### Searching among crystals of space group I4/mmm for a chosen minimum direct gap

Among 10 crystals of space group I4/mmm, the search is for a crystal with a minimum direct gap of 1.34 eV, allowing 0.10 eV. Each candidate's minimum direct gap is computed in turn with LDA in SIESTA. Previous calculations have established the volume per atom of all the candidates, which are summarised in the table below.

| candidate | volume per atom (Å³) |
|---|---|
| HfSn2O6 | 10.8 |
| Ba3Zr2O7 | 15.5 |
| Mg3Zn2S5 | 16.5 |
| Al2Os | 13.5 |
| Ba4As2O | 31.1 |
| NaCuO | 14.2 |
| Ca3Ga2Cl2O5 | 13.4 |
| Ca4As2O | 21.4 |
| Sr4As2O | 26.0 |
| BaSe2 | 30.4 |

Previous results for crystals of space group I4/mmm reveal that the volume per atom and the minimum direct gap tend to move in opposite directions, those with a larger volume per atom mostly having a smaller minimum direct gap. This helps to narrow the search.

The search starts with Ba3Zr2O7, which gives 3.17 eV. The result exceeds the target, and the search turns to a larger volume per atom. The choice is Ba4As2O, at 31.1 Å³, which yields 0.64 eV. A linear estimate from the last two results gives a volume per atom of about 26.8 Å³. Sr4As2O is nearest among those left. Its volume per atom is 26.0 Å³, and it gives 1.17 eV. The last result lies below the target, which points to a crystal with a smaller volume per atom. Ca4As2O, at 21.4 Å³, produces 1.34 eV. That matches the target of 1.34 eV, so this crystal is the one being looked for.